Runs with SCAN in GPAW were used to locate the biaxial strain in the (0001) plane at which the density of BaHgO2 (R-3m) equals 6.428 g/cm³ to within 0.006 g/cm³. Calculations can only be done at -1.5, -1, -0.5 and 0 %.

The first run is at 0 % and gives 6.392 g/cm³. So far the value is too low. The next setting follows from the fact that stretching a crystal usually lowers its density, which points to -1 %. Its result is 6.476 g/cm³.

The straight line through the two most recent points crosses the target at about -0.43 %. Running at -0.5 %, the nearest option, gives 6.432 g/cm³. This is close enough to 6.428 g/cm³, and the search ends after three runs.